### Matching a minimum direct gap specification within crystals that contain zirconium

Target: a minimum direct gap of 3.1 eV, within 0.1 eV, among 14 crystals that contain zirconium. Each candidate is calculated in turn with PBEsol in the unnamed plane-wave code. The table below lists the formation energy of each candidate, taken from earlier calculations.

| candidate | structure | formation energy (eV/atom) |
|---|---|---|
| ZrHf2N4 | R3m | -1.67 |
| Zr3N4 | I-43d | -1.42 |
| NaLaZr2O6 | P4/mmm | -3.21 |
| Zr2HfO6 | P-3m1 | -3.48 |
| SrZrO3 | P4mm | -3.33 |
| BaCaZr2O6 | P4/mmm | -3.28 |
| BaZrSe3 | Pnma | -1.69 |
| MgZrAl2O6 | P4/mmm | -2.75 |
| ZrHfSe4 | P-4m2 | -1.06 |
| ZrSn3S8 | R-3m | -0.67 |
| Zr2HfTiSe8 | I-42m | -1.03 |
| Li2MgZrO4 | I-4m2 | -2.77 |
| BaSrZr2O6 | I-42m | -3.37 |
| ZrHfGe2O8 | C222 | -2.52 |

For crystals that contain zirconium, earlier results link a higher formation energy to a smaller minimum direct gap in most cases. The choice of candidates follows that trend. First up is ZrHf2N4, at 0.8 eV. That is too low, so a crystal with a lower formation energy is next: BaCaZr2O6, with a formation energy of -3.28 eV/atom. It gives 3.5 eV. From the last two results, a linear estimate calls for a formation energy of roughly -3.04 eV/atom. Next is NaLaZr2O6, with -3.21 eV/atom, returning 3.3 eV. That is too high, so a crystal with a higher formation energy is next: Li2MgZrO4, with a formation energy of -2.77 eV/atom. It gives 3.3 eV. The value is above target. A higher formation energy should help, so ZrHfGe2O8 (formation energy -2.52 eV/atom) was run next and gives 3.1 eV. The crystal meets the requirement, so no further candidates are checked. Total: five runs.